Among 11 crystals that contain silicon, we want the one that reaches a minimum direct gap of 1.414 eV, within 0.200 eV. We compute the minimum direct gap with PBEsol in VASP 6.6.1, one crystal after another. Earlier calculations already give the formation energy of each candidate, so we list them here.

| candidate | structure | formation energy (eV/atom) |
|---|---|---|
| SiGeO4 | Pmmm | −2.266 |
| Zr2SiGeO8 | P3m1 | −2.630 |
| Ru4Si3Ge | R3 | −0.596 |
| Sc2Si2O7 | Fd-3m | −3.260 |
| Mg3Ti2ZnSi2O12 | P1 | −2.786 |
| Li4Mg2SiGeO8 | Pm | −2.471 |
| Zn4SiSnO8 | C2/m | −1.785 |
| Zr2SiN4 | I-42d | −1.457 |
| GaCuSiO4 | C2/m | −1.755 |
| InSiP | R3m | −0.085 |
| ZrSiGe2O8 | C2 | −2.346 |

If we look at earlier results for crystals that contain silicon, a higher formation energy mostly comes with a smaller minimum direct gap. We choose the next candidate with that in mind.

First up is Sc2Si2O7. It comes out at 3.869 eV. Too high. We move to a higher formation energy and take Zn4SiSnO8, whose formation energy is −1.785 eV/atom. It gives 1.353 eV. That is the one we want, so we stop the search after two runs.